Tuning the formation energy of Al3GaSb4 (Pm) by share of Sb replaced by As

The question is at what share of Sb replaced by As the formation energy of Al3GaSb4 (Pm) reaches −0.231 eV/atom, to within 0.020 eV/atom. It is answered by calculations with r2SCAN in VASP. The set-up allows 0, 25, 50, 75 and 100 % only, so any answer has to come from one of these.

We begin at 75 %, which gives −0.463 eV/atom.
The result falls short of the target, but one run alone says nothing about the direction, so 50 % is tried next and gives −0.381 eV/atom.
Drawing a straight line through the last two points puts the target near 4 %. We run the nearest available setting, 0 %, and get −0.238 eV/atom.
That is within the tolerance of the target, so the search stops here after three runs.